Using GPAW 26.7.0 with PBEsol, we search for the share of Au replaced by Cd that brings the formation energy of Au2P3 (C2/m) to 0.111 eV/atom within 0.010 eV/atom. Only the settings 0, 25, 50, 75 and 100 % are admissible for the calculations.

The first run, at 0 %, gives -0.120 eV/atom.

The opening run at the edge of the range produced a value that is too low. With one side excluded, the search continues at 25 %, which yields -0.067 eV/atom.

The change was in the right direction but too small. Moving further, to 50 %, yields -0.036 eV/atom.

Right direction, insufficient step: we continue to 75 % and obtain 0.033 eV/atom.

The last step went in the right direction but not far enough, so 100 % is next. It gives 0.117 eV/atom.

This lies within the tolerance, and the search ends after five runs.